The lattice parameter b of Zn2CdHgS4 (Cm) is to reach 3.98 Å, within 0.01 Å, by a suitable choice of pressure. Calculations with MACE-MPA-0 in MACE 0.3.16 find it. We may compute the crystal at 0, 1.5, 3 and 6 GPa and at no other setting.

We begin at 0 GPa and obtain 4.02 Å. With the value too high and given that pressure usually shortens the lattice parameters, the search moves to 3 GPa. Result: 3.95 Å. By a straight line through the last two runs, the target lies at about 1.7 GPa. Running 1.5 GPa, the closest available, yields 3.98 Å. The result meets the target 3.98 Å within the tolerance, so no further run is needed.